Candidates from 13 oxygen interstitials are calculated one by one with SevenNet-0 in SevenNet until one has a defect formation energy of -4.7 eV within 0.2 eV. From earlier calculations, the candidates have the following maximum shifts of a host atom.

```
candidate   crystal structure                                                                      defect  max. shift of a host atom (Å)
AlGa3O6                    Cm                                            O interstitial, cell of 31 atoms                           0.72
Zr3CN                     R3c                                            O interstitial, cell of 31 atoms                           0.08
MgZn3Cd2O6                 Cm                                            O interstitial, cell of 37 atoms                           0.84
Al                        fcc                                            O interstitial, cell of 28 atoms                           0.13
SrHfO3       cubic perovskite                                            O interstitial, cell of 41 atoms                           0.42
NbO2                   I4_1/a                                            O interstitial, cell of 25 atoms                           1.16
AlGaIn2O6                  R3                                            O interstitial, cell of 41 atoms                           0.71
Pd2PtIrSi4                 Pm                                            O interstitial, cell of 33 atoms                           0.45
CsLiSO4                  P6_3                                            O interstitial, cell of 29 atoms                           0.68
SiC                    P6_3mc  O interstitial, +4.5% biaxial strain in the (0001) plane, cell of 33 atoms                           0.47
Si3SnC4                   R3m                                            O interstitial, cell of 33 atoms                           0.48
ZnS               zinc blende                                            O interstitial, cell of 33 atoms                           0.45
Na2AuSn                 F-43m                                            O interstitial, cell of 33 atoms                           0.91
```

Earlier results for oxygen interstitials show that those with a larger maximum shift of a host atom mostly have a higher defect formation energy, which guides the choice.

The O interstitial in Na2AuSn comes first and gives -1.7 eV.

The value exceeds the target, so the O interstitial in Si3SnC4, with a smaller maximum shift of a host atom of 0.48 Å, comes next and gives -0.5 eV.

The result for the O interstitial in Si3SnC4 moved away from the target, against the rule of thumb, so the maximum shift of a host atom is not all that counts. The search continues. Being too high, the result calls for a smaller maximum shift of a host atom. The O interstitial in Zr3CN, with 0.08 Å, gives -4.6 eV.

This result is within tolerance of the target, so this is the crystal sought.